# Crystals that contain nitrogen screened for a target minimum direct gap

We seek, among 8 crystals that contain nitrogen, a crystal with a minimum direct gap of 4.46 eV. A deviation of 0.07 eV is accepted. Each candidate is calculated separately with PBE, using Quantum ESPRESSO. A prior relaxation with rev-vdW-DF2 provided the crystal structures.

The table gives the mean atomic mass of each candidate. These values are known in advance.

| candidate | structure | mean atomic mass (u) |
|---|---|---|
| Al2B3N5 | Fmm2 | 15.6 |
| BN | Fmm2 | 12.4 |
| BN | P-6m2 | 12.4 |
| BN | P6_3/mmc | 12.4 |
| BN | R3m | 12.4 |
| AlBN2 | Pmma | 16.5 |
| AlB2N3 | Amm2 | 15.1 |
| AlB3PN3 | Imm2 | 16.6 |

For crystals that contain nitrogen, earlier results indicate that the mean atomic mass and the minimum direct gap tend to move in opposite directions. This informs which candidate to try. The starting candidate is AlB2N3. The value obtained is 3.07 eV. Too low. We move to a lower mean atomic mass and select BN (Fmm2), with 12.4 u. There the value is 4.51 eV. The result matches the target of 4.46 eV. This crystal is the one sought.